Finding a crystal with a given minimum direct gap among crystals that contain bromine

Among 14 crystals that contain bromine, we looked for one with a minimum direct gap of 4.518 eV, allowing 0.100 eV, and evaluated the candidates one by one with G0W0@PBE in VASP. The crystal structures had been relaxed beforehand with r2SCAN+D3(BJ). The table gives the known mean atomic mass of every candidate.

\begin{tabular}{lr}
\hline
candidate & mean atomic mass (u) \\
\hline
PBr3 (P6\_3) & 67.7 \\
MgZnBrN (R3m) & 45.9 \\
HgBr (I4/mmm) & 140.2 \\
ZrPbBr6 (P312) & 97.2 \\
AuBr (P4\_2/ncm) & 138.4 \\
HgBr2 (Cmc2\_1) & 120.1 \\
ZrBr4 (P2/c) & 82.2 \\
K2SrH2Br2 (P4/mmm) & 46.8 \\
SnBr4 (P-43m) & 87.7 \\
TeBr (C2/m) & 103.8 \\
PbBr4 (P-43m) & 105.4 \\
SrPbBr4 (P4/nmm) & 102.4 \\
SrSnBr4 (P4/nmm) & 87.7 \\
SnPbBr6 (P312) & 100.7 \\
\hline
\end{tabular}

Since crystals that contain bromine with a higher mean atomic mass have mostly shown a smaller minimum direct gap in earlier results, the candidates are chosen with this in mind.

1. The search began with SrPbBr4, with a result of 4.101 eV.
2. This is too low, so we turned to a crystal with a lower mean atomic mass: ZrPbBr6, whose mean atomic mass is 97.2 u, gives 4.514 eV.

That is close enough to the target, 4.518 eV, and the search ends with this crystal after two runs.